# A target Young's modulus among crystals of space group Cm that contain carbon

We're looking through 10 crystals of space group Cm that contain carbon for a Young's modulus of 144 GPa, with a tolerance of 10 GPa. The Young's modulus of each candidate is calculated with PET-MAD-S 1.6 in UPET as we go.

From earlier calculations we already know the formation energy of each candidate:

```
candidate  formation energy (eV/atom)
Ge9C                            0.218
TiWCN                          −0.768
TaWCN                          −0.638
Si9GeC4                         0.178
Zr6HfCN6                       −1.873
SiGe6Sn4C                       0.252
Si2Ge2SnC                       0.288
SrTaNb2C6                      −0.047
HfTiCN                         −1.556
Si10SnC                         0.209
```

Earlier results for crystals of space group Cm that contain carbon show that those with a higher formation energy mostly have a lower Young's modulus, so we use that to choose.

First up is Si2Ge2SnC, at 132 GPa.

This undershoots. The search turns to Ge9C, whose formation energy is lower at 0.218 eV/atom. The result is 122 GPa.

Here the rule of thumb fails, since Ge9C ends up further from the target, so something besides the formation energy plays a part. To raise the result, we chose Si9GeC4, whose formation energy is lower (0.178 eV/atom). This gives 222 GPa.

The result exceeds the target, and the search turns to a higher formation energy. The choice is Si10SnC, at 0.209 eV/atom, which yields 141 GPa.

So this is the crystal we were looking for.